Dependence of the density of HfTiN (Cmmm) on strain along [100] under uniaxial stress

At which strain along [100] under uniaxial stress does the density of HfTiN (Cmmm) come to 9.693 g/cm³, within a tolerance of 0.004 g/cm³? This is established through calculations with optB88-vdW using CP2K. The set of permitted settings comprises -1.5, -1, -0.5 and 0 % and nothing beyond these.

At 0 %, the first run produces a value of 9.607 g/cm³. It is known that stretching a crystal usually lowers its density. As the value at this stage is too low, the search proceeds to −0.5 %, which gives 9.637 g/cm³.

A linear estimate based on the last two results places the target near −1.43 %. The run is therefore made at −1.5 %, the closest available setting, and yields 9.695 g/cm³. The target is thereby reached within the tolerance, and the search closes after three runs.